### Matching the strain normal to the plane of LiAuF6 (R-3) to a target by changing the biaxial strain in the (0001) plane

The aim is to find the biaxial strain in the (0001) plane at which LiAuF6 (R-3) has a strain normal to the plane of 0.65 %, to within 0.10 %. Calculations use PBEsol in the unnamed plane-wave code. The available settings are -1.6, -0.8, +0.8 and +1.6 %. No other settings can be run.

First run: +1.6 %, giving -1.09 %.

The value so far is too low. Since a crystal that is stretched in a plane usually gets thinner across it, the next setting is -0.8 %. It gives 0.58 %. That is close enough to 0.65 %. No further runs are needed.